# A crystal with a chosen mean nearest-neighbour distance among crystals that contain cadmium

Among 11 crystals that contain cadmium, which one has a mean nearest-neighbour distance of 2.82 Å to within 0.02 Å? I find out by calculating candidates one by one with PBEsol, in VASP.

For every candidate I already have the mean atomic mass, as the following table shows.

| candidate | structure | mean atomic mass (u) |
|---|---|---|
| Mg7ZnCd2Te10 | Pm | 87 |
| Cd2GeSnAsP3 | Pm | 73 |
| Zn3CdHg2Se6 | Cm | 99 |
| MgCd2Se3 | I-4m2 | 81 |
| MgCd3Hg3Te7 | R3m | 133 |
| Cd2Hg2TeSe2S | Pm | 118 |
| Zn5CdO6 | R3 | 45 |
| Cd3Hg3SeS5 | Cm | 98 |
| MgCd2SeS2 | I-4m2 | 65 |
| Be3CdSe2S2 | R3m | 45 |
| Cd4Te3Se | Pm-3m | 114 |

Among crystals that contain cadmium, a higher mean atomic mass has mostly gone with a larger mean nearest-neighbour distance in earlier results. I let this guide which candidate to try.

Be3CdSe2S2 comes first and gives 2.19 Å. That is too low, so I turn to a crystal with a higher mean atomic mass: Cd2Hg2TeSe2S, whose mean atomic mass is 118 u. It gives 2.62 Å. The value falls short of the target. Next comes MgCd3Hg3Te7, with a higher mean atomic mass of 133 u, and it gives 2.81 Å. So MgCd3Hg3Te7 is the answer, with 2.81 Å, found in three runs.